Of 12 crystals of space group Imma, which reaches a mean nearest-neighbour distance of 1.939 Å, within 0.030 Å? Calculations with PBEsol in VASP answer this, one candidate at a time.

The candidates and their known mean atomic mass are as follows.

\begin{tabular}{lr}
\hline
candidate & mean atomic mass (u) \\
\hline
Sc2AlInN4 & 36 \\
MgIn2O4 & 45 \\
MgGa2O4 & 33 \\
BaZrTi2O7 & 40 \\
WMo & 140 \\
SrZrO3 & 45 \\
SiGeC & 38 \\
ZnAlGaO4 & 32 \\
KHg2 & 147 \\
Ca3SiO & 33 \\
MgAl2O4 & 20 \\
MgCuAg & 65 \\
\hline
\end{tabular}

The choice is guided by earlier results for crystals of space group Imma: a higher mean atomic mass usually comes with a larger mean nearest-neighbour distance. Starting with BaZrTi2O7 gives a mean nearest-neighbour distance of 2.012 Å. This is too high, so the next candidate has a lower mean atomic mass: MgGa2O4, with 33 u. It gives 1.912 Å. This meets the target within the tolerance, so the search ends here with this crystal.